Using VASP and revTPSS, we sought the strain along [001] under uniaxial stress at which the band gap of HfSnO4 (Cmmm) comes to 2.23 eV, with a tolerance of 0.01 eV. The geometries come from an earlier PBE relaxation. We can run at -1, -0.5, 0, +0.5 and +1 % and at no other setting.

Starting at -1 %, we obtain 2.30 eV. Since the first run was already at an end of the range and came out too high, all remaining settings lie on one side. -0.5 % is next and gives 2.28 eV.

The step helped but fell short. A run further on, at +0.5 %, gives 2.23 eV. That matches 2.23 eV within tolerance, so the search stops here, after three runs.